This page records a search for the biaxial strain in the (001) plane at which the mean nearest-neighbour distance of AlGaInP3 (Imm2) comes to 2.403 Å, with a tolerance of 0.002 Å. All runs use PBE in VASP. Any answer must be taken from the settings that can actually be run, which are -2, -1, 0, +1 and +2 %.

A first calculation at 0 % yields 2.422 Å. So far the result is too high, and we know that stretching a crystal usually moves its atoms apart. That points to -2 % as the next setting. It gives 2.404 Å. That is close enough to the target of 2.403 Å, and the search stops after two runs.